Screening crystals that contain selenium by density

The question: which of 10 crystals that contain selenium has a density of 7.9 g/cm³, within 0.2 g/cm³? We calculate the density with PW91 in GPAW, one candidate at a time.

We start from the known mean atomic mass of each candidate:

```
candidate   structure  mean atomic mass (u)
CdSe         wurtzite                  95.7
Pb4TeSe3        Pm-3m                 149.2
ZnSe         wurtzite                  72.2
MgCdSeS           R3m                  61.9
Zn2SeS          P-4m2                  60.4
Hg4TeSeS2        P3m1                 134.1
K5AgSe3         P-62m                  60.0
Pb2TeSe        P4/mmm                 155.2
Hg2SeS          P-4m2                 128.1
NaLiCu2Se2       P4mm                  52.5
```

Among crystals that contain selenium, a higher mean atomic mass mostly goes with a higher density, according to earlier results. That helps us pick the next candidate.

The first candidate is CdSe, and its density comes out as 5.4 g/cm³. The value is too low. Going to a higher mean atomic mass, the next candidate is Pb4TeSe3 at 149.2 u, giving 7.9 g/cm³. This is the crystal we were looking for, found after two runs.